The task is to find the number of layers at which CdCl2 (R-3m) has an electron affinity of 3.896 eV, to within 0.020 eV. I use r2SCAN+D3(BJ) in VASP for the runs. In this workflow I am limited to the settings 1, 2, 3 and 5 layers.

At 3 layers, the first calculation yields 3.982 eV.

The value is above the target. With a single run I cannot tell which direction lowers it, so I try 2 layers next and get 3.895 eV. This result is close enough to the target of 3.896 eV, and I end the search after two runs.